## Which of the crystals of space group Cm meets the transverse speed of sound target

Goal: find which of 10 crystals of space group Cm has a transverse speed of sound of 8.1 km/s, within 0.2 km/s. The transverse speed of sound is calculated for one candidate at a time with LDA in the unnamed plane-wave code.

From earlier calculations, mean nearest-neighbour distance for each candidate is as follows.

\begin{tabular}{lr}
\hline
candidate & mean nearest-neighbour distance (Å) \\
\hline
Si7Ge3 & 2.348 \\
Mg2HgSeS2 & 2.453 \\
Li3PSe3S & 2.231 \\
B2PN & 1.681 \\
B4P3N & 1.767 \\
B4PN3 & 1.614 \\
ScAlGa2O6 & 1.852 \\
Si7Ge3SnC5 & 2.008 \\
HfTi2Pb3O9 & 2.005 \\
Zn2HgSeS2 & 2.345 \\
\hline
\end{tabular}

Among crystals of space group Cm, a larger mean nearest-neighbour distance has mostly gone with a lower transverse speed of sound in earlier results, so that guides which candidate to try.

First candidate: B4PN3, with a transverse speed of sound of 8.9 km/s. That is too high, so the next candidate should have a larger mean nearest-neighbour distance: B2PN, with 1.681 Å, which gives 8.0 km/s. Found after two runs: this crystal is within the tolerance of the target value.